Data for HfTiSi2O8 (Pmmm): effective hole mass against biaxial strain in the (010) plane

For HfTiSi2O8 (Pmmm), the biaxial strain in the (010) plane is to be found at which the effective hole mass equals 2.071 mₑ to within 0.004 mₑ. The question is answered by calculations with PBEsol, using VASP 6.6.1. No settings other than -4.5, -3, -1.5 and 0 % were considered in the calculations.

The value obtained in the first run, at 0 %, is 1.992 mₑ. A value that was too low was obtained in the first run, which used one of the two extreme settings. The remaining candidates all lay on one side, and -3 % was taken next. The result was 2.025 mₑ. The last step was in the right direction but insufficient, so the search is continued at -4.5 %, where 2.072 mₑ is obtained. This value lies within the tolerance, so the search was concluded after three runs. From an interpolation between the runs, exactly 2.071 mₑ is expected at about -4.47 %.